Task: tune the thickness of a film with (11-20) faces until Cd2TeSe (P3m1) has a minimum direct gap of 1.681 eV, within 0.050 eV. All runs are PBE in Quantum ESPRESSO. The available settings are limited to 4.5, 6.8, 9.1 and 11.3 Å, and the answer must be sought among these.

At 4.5 Å the first run comes out at 2.144 eV.

Since the first run already used an extreme setting and its value was too high, the search can only move one way. 9.1 Å is next and gives 1.471 eV.

4.5 Å and 9.1 Å enclose the target. Trying 6.8 Å, which sits between them, gives 1.658 eV.

That is within the tolerance, so the search stops here after three runs.